The aim is to determine the strain along [1-100] under uniaxial stress for which Li2MnN2 (P-3m1) attains a transverse strain of 0.353 %, within a tolerance of 0.030 %. The calculations are carried out in VASP 6.6.1 with LAK. Calculations are available only at the following settings: -1.5, -0.75, +0.75 and +1.5 %.

The initial setting is −0.75 %, and the corresponding result is 0.172 %. So far the result is too low. It is known that a crystal that is stretched in one direction usually shrinks across it. The search therefore moves to −1.5 %, which yields 0.346 %. This lies within the tolerance around the target of 0.353 %, and the search ends after two runs.